# On finding a specified minimum direct gap among crystals of space group R3m

This section searches 14 crystals of space group R3m for a minimum direct gap of 2.408 eV within 0.090 eV, calculating one candidate at a time with PBEsol in Quantum ESPRESSO 7.5.

Earlier calculations provide the formation energy for all candidates. These values are collected below.

```
candidate   formation energy (eV/atom)
In4AsP3                         -0.201
MgCd3Se2S2                      -0.767
Ga5B2N7                         -0.522
Ga6InN7                         -0.487
Ge7Se4S3                        -0.261
Ga4In3P7                        -0.287
NaSbTeSe                        -0.536
Ba2AuN                          -0.547
RbLiTa2O6                       -2.667
ZrHfPb2O6                       -2.597
Al3Ga4N7                        -0.992
ScGaO3                          -2.536
GaIn3P4                         -0.227
CdSnS2                          -0.368
```

In earlier results for crystals of space group R3m, the formation energy and the minimum direct gap mostly move in opposite directions, a higher formation energy corresponding to a smaller minimum direct gap. This trend directs the search.

1. The first candidate is NaSbTeSe, whose minimum direct gap comes out as 1.205 eV.
2. This is too low, so a crystal with a lower formation energy is taken next: Al3Ga4N7, with a formation energy of -0.992 eV/atom. It gives 2.440 eV.

With this result the search among the crystals is complete, after two runs.